Selecting a crystal by mean nearest-neighbour distance from crystals that contain zirconium

Among 13 crystals that contain zirconium, we look for one whose mean nearest-neighbour distance equals 2.935 Å, within 0.030 Å, calculating one candidate after another with MACE-MPA-0 in MACE.

The following table gives the mean atomic mass of the candidates, known before the search.

```
candidate,structure,mean atomic mass (u)
Zr3Hf4TiO4,Cm,91.62
Zr4CoAg,I422,88.62
ZrHf2MoN4,P3m1,75.02
ZrTi2C3,I4/mmm,37.17
Zr2HfSiO8,C222,43.08
Zr3Hf3C2N2,R3,86.12
DyZrHf2,Pmm2,152.68
ZrTe,rock salt,109.41
ZrHfPb2O6,Imm2,78.01
Zr2Si3Sn2C3,R3m,54.02
Zr2HfTa5Si4,Cmm2,114.84
BaNaZrNbO6,F-43m,44.04
ZrTa3WC5,Cm,87.80
```

For crystals that contain zirconium, earlier results indicate that the mean atomic mass and the mean nearest-neighbour distance mostly rise together. The search therefore picks candidates by their mean atomic mass.

We start with ZrHf2MoN4, which gives 2.248 Å. Too low, so we turn to DyZrHf2, whose mean atomic mass of 152.68 u is higher. It gives 3.176 Å. The result lies above the target. We move to a lower mean atomic mass and take ZrTe (109.41 u), which yields 2.950 Å. This crystal matches the target of 2.935 Å, so no further candidate is needed.